Calculations with PBE+D3(BJ) in the unnamed code determine the strain along [1-100] under uniaxial stress that brings the volume per atom of Ga2In2Se3S (P3m1) to 26.15 Å³ within 0.01 Å³. Only the settings 0, +0.5, +1 and +1.5 % are available for runs.

First run at +1 % gives 26.09 Å³.
+1.5 % comes next, because the value is too low and stretching a crystal usually gives it more volume. It yields 26.15 Å³.
The search is complete after two runs, as this result lies within tolerance.